## Finding a crystal with a target effective electron mass among crystals of space group Cm

Out of 8 crystals of space group Cm, which has an effective electron mass of 0.182 mₑ, within 0.020 mₑ? I computed candidates one after another with LDA in SIESTA. Geometries come from an earlier relaxation with PBEsol. Earlier calculations give the minimum direct gap of each candidate:

```
candidate   minimum direct gap (eV)
Ge3TeSeS                       0.37
Al2GaInSb4                     0.35
Mg5CdO6                        2.28
Mg5SnO6                        2.12
AlGa2InO6                      2.20
Ga2SiGeO7                      2.62
ZrTiO4                         2.90
YGa2BN4                        1.61
```

Among crystals of space group Cm, those with a larger minimum direct gap have mostly had a larger effective electron mass in earlier results. That guides which candidate to try.

Mg5SnO6 goes first and gives an effective electron mass of 0.584 mₑ. Above the target. A smaller minimum direct gap is tried with YGa2BN4 (1.61 eV), which gives 0.229 mₑ. Too high. A smaller minimum direct gap should help, so Ge3TeSeS (0.37 eV) comes next and yields 0.215 mₑ. Since the value is too high, the next candidate is Al2GaInSb4, whose minimum direct gap is smaller (0.35 eV). Result: 0.031 mₑ. The search stops here with no candidate found. Both the data so far and the guiding rule point to a minimum direct gap between 0.35 eV and 0.37 eV. No untried crystal has one in that range. The closest after four runs was the value for Ge3TeSeS, 0.215 mₑ.